## Search among crystals of two elements for a target volume per atom

Objective: identify which of 11 crystals of two elements has a volume per atom of 18.56 Å³, within 0.50 Å³. The volume per atom is calculated for one candidate at a time with MACE-MPA-0 in MACE. For guidance, the previously known mean atomic mass of each candidate is listed.

| candidate | structure | mean atomic mass (u) |
|---|---|---|
| PtTe | R-3m | 161.3 |
| SiGe3 | P6_3mc | 61.5 |
| LiSi2 | CdI2 type | 21.0 |
| InNi2 | C2/m | 77.4 |
| HgS | wurtzite | 116.3 |
| Si5Sn | Pm | 43.2 |
| InF3 | ReO3 type | 43.0 |
| W4Mo3 | I4mm | 146.2 |
| In7Pd3 | Im-3m | 112.3 |
| Si3C5 | P-43m | 18.0 |
| Si3C2 | Imm2 | 21.7 |

Among crystals of two elements, a higher mean atomic mass has mostly gone with a larger volume per atom in earlier results. The next candidate is chosen on this basis.

Run 1, Si5Sn: 22.74 Å³. Since the value exceeds the target, the search moves to a lower mean atomic mass. Si3C5, at 18.0 u, gives 9.44 Å³. A straight line through the last two results puts the target at a mean atomic mass of about 35.3 u. Of the remaining candidates, InF3 (43.0 u) comes nearest. It gives 18.61 Å³. The search is complete: the crystal sought has been identified after three runs.